This section seeks the biaxial strain in the (001) plane that brings the volume per atom of TaNb3As2P2 (Cm) to 16.592 Å³, within 0.040 Å³. The calculations are done with r2SCAN in VASP. Within this work, runs are possible at -2, -1, 0, +1 and +2 % and at no other settings.

First, -2 % is tried, giving 16.321 Å³. It is known that stretching a crystal usually gives it more volume. With the present value too low, the next run therefore uses 0 %, which yields 16.701 Å³. From a straight line through the last two points, about -0.6 % should reach the target. Running at the nearest setting, -1 %, gives 16.510 Å³. No setting reaches the target. The neighbouring settings -1 % and 0 % give results on either side of 16.592 Å³, but neither lies within the tolerance. The closer of the two is -1 %, with 16.510 Å³. A straight line between the two results reaches the target at about -0.6 %.